The question here is at which thickness of a film with (100) faces the work function of VO2 (rutile) reaches 5.771 eV, within 0.003 eV. I answered it with PBE calculations in Quantum ESPRESSO 7.5. Results can be computed for 4.6, 6.9, 9.2 and 11.5 Å, but not for any other setting.

The search begins at 11.5 Å. Here the result is 5.802 eV.

A value above the target at the end of the range leaves only one direction open. The run with 6.9 Å comes next and gives 5.770 eV. The target of 5.771 eV is met within the tolerance. The search took two runs.